The task is to find the biaxial strain in the (0001) plane at which the mean nearest-neighbour distance of WMoSiC (P3m1) reaches 2.3121 Å, within 0.0010 Å. Each run is a PBE calculation in VASP. The set of permitted settings is limited to -2, -1, 0, +1 and +2 %.

The first run, at 0 %, gives 2.2966 Å. It is known that stretching a crystal usually moves its atoms apart. As the value so far is too low, +1 % is the appropriate next setting. It yields 2.3042 Å. A straight line through the last two runs reaches the target at about +2.0 %. The nearest available setting is +2 %, which gives 2.3120 Å. This value is close enough to the target, and the search stops here.